# Selection by longitudinal speed of sound from crystals that contain cobalt

I ask which of 15 crystals that contain cobalt has a longitudinal speed of sound of 4.55 km/s, within 0.06 km/s, and calculate the longitudinal speed of sound for one candidate at a time with SevenNet-0 in SevenNet. I list the mean nearest-neighbour distance of each candidate as found in earlier calculations.

| candidate | mean nearest-neighbour distance (Å) |
|---|---|
| FeCo3Ni3Pd (P-4m2) | 2.4888 |
| CoNiAsP (P3m1) | 2.3304 |
| TaAlCo2 (P4/mmm) | 2.5623 |
| InCoCu (P3m1) | 2.5713 |
| Co2Ni (CdI2 type) | 2.4620 |
| FeCo2Pb (Heusler) | 2.6316 |
| Ti4Ga2Fe5Co (Amm2) | 2.4912 |
| CoNiRh (P3m1) | 2.5058 |
| CoNiRu (Cm) | 2.4928 |
| Fe6Co2Ni3Pt (Pm) | 2.4832 |
| Co2Ru3Mo3 (R32) | 2.4617 |
| Ti3Co3Si2Ge (P-62m) | 2.4205 |
| MnCo3 (P-6m2) | 2.4373 |
| CoCuPtRu (P4mm) | 2.5530 |
| TaCoW2 (F-43m) | 2.7089 |

Earlier results for crystals that contain cobalt show that those with a larger mean nearest-neighbour distance mostly have a lower longitudinal speed of sound, and I use this to guide the choice.

A first calculation, for CoNiRh, gives a longitudinal speed of sound of 5.79 km/s.

Too high. I therefore pick TaCoW2, whose mean nearest-neighbour distance is larger at 2.7089 Å, and obtain 4.53 km/s.

The search is complete after two runs, since this is the crystal sought.